**Finding the biaxial strain in the (111) plane that gives Pd (fcc) a target density**

This search asks at which biaxial strain in the (111) plane the density of Pd (fcc) reaches 11.80 g/cm³, within 0.02 g/cm³. PET-MAD-S 1.6 calculations in UPET 0.3.1 answer it. The data set contains runs at -1.5, -0.75, 0, +0.75 and +1.5 % only.

Starting at 0 %, the calculation gives 11.87 g/cm³.

The current value is too high, and stretching a crystal usually lowers its density. The search therefore continues with +0.75 %, where it finds 11.79 g/cm³.

The target, 11.80 g/cm³, is reached within the tolerance, and the search stops.